For K2TeO3 (P-3), the biaxial strain in the (0001) plane is varied until the mean nearest-neighbour distance comes within 0.002 Å of 2.161 Å, with each setting calculated in UPET at the PET-OMat-S+D3(BJ) level. Runs are restricted to the settings -4.5, -3, -1.5 and 0 %.

The first run is made at 0 % and gives 2.173 Å.

Because stretching a crystal usually moves its atoms apart and the current value is too high, −1.5 % is chosen for the next run. It yields 2.160 Å.

The search therefore ends, the target of 2.161 Å having been reached within the tolerance after two runs.

The setting at which exactly 2.161 Å would be reached is estimated at about −1.38 % by interpolating between the runs.